I searched 15 crystals that contain chlorine for a band gap of 3.52 eV within 0.20 eV. The band gap of each candidate was computed individually with r2SCAN+rVV10 in VASP. All structures had first been relaxed using r2SCAN. The candidates and their known mean atomic masses are as follows.

| candidate | structure | mean atomic mass (u) |
|---|---|---|
| KClO3 | P2_1/m | 24.5 |
| Ag3SCl2 | Immm | 71.1 |
| Cs2SiCl2F4 | I4/mmm | 49.0 |
| Pb2NCl | R-3m | 116.0 |
| Cs2NaVCl6 | Fm-3m | 55.2 |
| LaB2ClO4 | P-1 | 32.5 |
| Cs2AgBiCl6 | Fm-3m | 79.5 |
| Cs4ZnHgCl8 | Pm | 77.2 |
| K4ZnHgCl8 | Pm | 50.4 |
| K2TaCl6 | Fm-3m | 52.4 |
| KLiSn4Cl10 | I422 | 54.7 |
| La10Sn6ICl | P-31m | 125.8 |
| Cs2NaYCl6 | Fm-3m | 59.0 |
| CsLuBr2Cl2 | R3m | 89.8 |
| Rb2SnCl6 | Fm-3m | 55.8 |

Earlier results show a tendency among crystals that contain chlorine: a higher mean atomic mass mostly goes with a smaller band gap. This served as a guide for the choice. A first calculation for Cs2SiCl2F4 gave 6.11 eV. The value was too high. Cs2AgBiCl6 has a higher mean atomic mass (79.5 u) and gave 2.16 eV. From the last two results, a linear estimate pointed to a mean atomic mass of about 69.0 u. Among the remaining candidates, Ag3SCl2 was closest, with 71.1 u, and its result was 0.00 eV. Contrary to the rule, Ag3SCl2 took the value further from the target, which shows that the mean atomic mass alone does not decide. As the result was below the target, the next candidate needed a lower mean atomic mass. K2TaCl6, with 52.4 u, gave 0.00 eV. With the result too low, a lower mean atomic mass was called for, and K4ZnHgCl8 (50.4 u) came next, giving 3.51 eV. With this result inside the tolerance, this crystal is the one sought, found after five runs.